# The maximum zone-centre phonon frequency without LO shift of AlP (zinc blende) as a function of biaxial strain in the (110) plane

At which biaxial strain in the (110) plane does the maximum zone-centre phonon frequency without LO shift of AlP (zinc blende) reach 450.4 cm⁻¹, within 1.0 cm⁻¹? We answered this with calculations using LDA in VASP. Calculations are available only at -1.2, 0, +1.2 and +2.4 %, so the answer is limited to these settings.

At 0 %, the starting point, the result is 439.5 cm⁻¹. The value is below the target, but a single run gives no direction, so we tried -1.2 % next and obtained 450.0 cm⁻¹. With this the target of 450.4 cm⁻¹ is met within the tolerance, and the search is complete.